# Finding the biaxial strain in the (0001) plane that gives K2CdSe2O6 (R-3m) the wanted volume per atom

The question is at which biaxial strain in the (0001) plane the volume per atom of K2CdSe2O6 (R-3m) reaches 16.34 Å³, within 0.02 Å³. We answer it with PBEsol calculations in SIESTA. Runs exist for -1, -0.5, 0, +0.5 and +1 %. Those are the only settings we can pick from.

So first we try +1 %. That gives 16.44 Å³.

The current value is too high. It is known that stretching a crystal usually gives it more volume. Following that, the next setting is 0 %, with a result of 16.22 Å³.

A straight line through the last two results hits the target at roughly +0.55 %. The nearest setting to that is +0.5 %, which gives 16.33 Å³.

This is close enough to the target of 16.34 Å³, and we can stop.